The search covers 9 crystals of space group Cmmm that contain oxygen. For each candidate, Quantum ESPRESSO calculates the lattice parameter b with PBEsol+U. The target is 8.76 Å, with a tolerance of 0.06 Å. The search uses the known mean atomic mass of each candidate, given below.

```
candidate  mean atomic mass (u)
ZrSiO4                       31
ZrTiO4                       34
TiSiO4                       23
SnSiO4                       35
TiGeO4                       31
ZnCdO2                       52
SiGeO4                       27
MgZnO2                       30
HfSiO4                       45
```

In earlier results for crystals of space group Cmmm that contain oxygen, the mean atomic mass and the lattice parameter b mostly rise together. Candidates with a higher mean atomic mass are therefore expected to have a larger lattice parameter b. This guides the choice. The search begins with SnSiO4, which gives a lattice parameter b of 6.43 Å. The value falls short of the target. A crystal with a higher mean atomic mass is chosen next: ZnCdO2, at 52 u. It gives 8.72 Å. The sought crystal has been found. No further candidates are checked.